**Selecting one of the crystals of space group P2_1 by its formation energy**

The search looks among 12 crystals of space group P2_1 for one with a formation energy of -2.613 eV/atom, within 0.090 eV/atom. Each candidate is calculated in turn with PBE in Quantum ESPRESSO 7.5. Earlier calculations provide the mean nearest-neighbour distance of all candidates. They are collected in the table below.

```
candidate	mean nearest-neighbour distance (Å)
Co3NiSi4	2.33
AlPO4	1.57
CsBiP2Se6	2.42
TiGeAs2O	2.07
CoRuSi2	2.34
Al2GaPN2	2.00
HfVO4	1.92
RbBiP2Se6	2.40
YAlGaN3	1.97
NaBiP2Se6	2.36
KBiP2Se6	2.39
CdAgIrSn	2.72
```

Earlier results for crystals of space group P2_1 show that those with a larger mean nearest-neighbour distance mostly have a higher formation energy. This trend guided the choice of candidates.

The first candidate is KBiP2Se6. Its formation energy is -0.410 eV/atom.

The value is too high. The search moves to a smaller mean nearest-neighbour distance. AlPO4, with 1.57 Å, gives -2.616 eV/atom.

This crystal is therefore the one sought.